The question was which pressure brings the lattice parameter a of TaW3C2 (P6_3/mmc) to 2.967 Å, give or take 0.002 Å. I answered it with PBEsol runs in GPAW. We can only run it at 0, 4, 8 and 12 GPa.

The first run, at 0 GPa, gave 3.003 Å. So far the value is too high. Since pressure usually shortens the lattice parameters, the next setting should be 4 GPa. It gives 2.990 Å. From the last two runs, a linear estimate gives roughly 11.1 GPa. So I ran 12 GPa, the nearest setting. That gave 2.967 Å. This lies within the tolerance of the target. The search took three runs.